The question is which biaxial strain in the (010) plane brings the volume per atom of InCuAg4Sn2 (Pm) to 19.61 Å³, within 0.02 Å³. Calculations with PET-OMat-S in UPET 0.3.1 answer it. The available settings are -3, -2, -1 and 0 %. No others can be run.

First setting: 0 %. Result: 20.02 Å³.
The value so far is too high. It is known that stretching a crystal usually gives it more volume. This points to −1 %. The run there gave 19.87 Å³.
The linear estimate from the last two runs is about −2.7 %. The closest setting on offer is −3 %. The result is 19.60 Å³.
This matches the target within the tolerance. The search ends here.

Below is the full list of runs, from first to last.

```
strain (%)	volume per atom (Å³)
0	20.02
-1	19.87
-3	19.60
```